## Density target across crystals of the NiAs type

Target: density of 7.2 g/cm³, tolerance 0.3 g/cm³, among 11 crystals of the NiAs type. Density is computed per candidate, using MACE-MPA-0 in MACE. Mean atomic mass is already known for all candidates:

```json
[
  {"candidate": "TaP", "mean atomic mass (u)": 106},
  {"candidate": "AuSn", "mean atomic mass (u)": 158},
  {"candidate": "ZnAu", "mean atomic mass (u)": 131},
  {"candidate": "BeSe", "mean atomic mass (u)": 44},
  {"candidate": "NiAs", "mean atomic mass (u)": 67},
  {"candidate": "ZnTe", "mean atomic mass (u)": 96},
  {"candidate": "CuSn", "mean atomic mass (u)": 91},
  {"candidate": "CrGe", "mean atomic mass (u)": 62},
  {"candidate": "MgTe", "mean atomic mass (u)": 76},
  {"candidate": "FeAs", "mean atomic mass (u)": 65},
  {"candidate": "AgPt", "mean atomic mass (u)": 151}
]
```

Guide for the selection: in earlier results for crystals of the NiAs type, mean atomic masses and densities mostly rise together.

First candidate: AgPt. Density: 15.3 g/cm³.

This is too high, so a crystal with a lower mean atomic mass comes next: CrGe, whose mean atomic mass is 62 u. It gives 7.4 g/cm³.

The result is close enough to 7.2 g/cm³, so this crystal is the one. Search finished.